Calculations with PBEsol in VASP were used to determine the pressure at which Cd3SbAs (Cmme) attains a volume per atom of 26.0 Å³, within 0.2 Å³. Within this study, runs can be made at 0, 1.5, 3 and 4.5 GPa and at no other setting.

Starting from 4.5 GPa, we obtain 24.6 Å³. At this stage the result was too low. It is known that pressure lowers the volume per atom, so 1.5 GPa was chosen next, giving 26.4 Å³. Bracketed between 1.5 GPa and 4.5 GPa, the target was approached with a run at 3 GPa, which gives 25.2 Å³. No setting reached the target of 26.0 Å³. The neighbouring settings 1.5 GPa and 3 GPa bracket it, but neither result lies within the tolerance. The closest is 1.5 GPa, with 26.4 Å³, and linear interpolation between the two results places the target at about 2.0 GPa.